For W4SeS7 (R3m), the biaxial strain in the (0001) plane is sought at which the strain normal to the plane equals -0.49 % within a tolerance of 0.05 %. The calculations are done with PBE+D3(BJ) in GPAW 26.7.0. Runs are possible at -1, -0.5, +0.5 and +1 %, and at no intermediate or other setting.

A first run is made at +0.5 %. It gives -0.26 %. With the value too high, the choice of the next setting follows from physics: a crystal that is stretched in a plane usually gets thinner across it. The run at +1 % gives -0.52 %. This result is acceptable within the tolerance, which ends the search.